Our question is simple to state: what shear strain between [010] and [100] brings the mean nearest-neighbour distance of ScAlN2 (C2/m) to 2.047 Å, to within 0.002 Å? Calculations with LDA in SIESTA will tell us. Runs are available at 0, +1.5, +3 and +4.5 % and at no other settings.

We start at 0 % and get 2.082 Å.

The value from the first run, made at the end of the range, is too high. The remaining settings all lie on one side, so +1.5 % comes next. It yields 2.072 Å.

Drawing a straight line through the last two results, we expect the target near +5.3 %. We run at +4.5 %, the closest setting we can use, and get 2.047 Å.

This result is close enough to the target, so the search stops after three runs.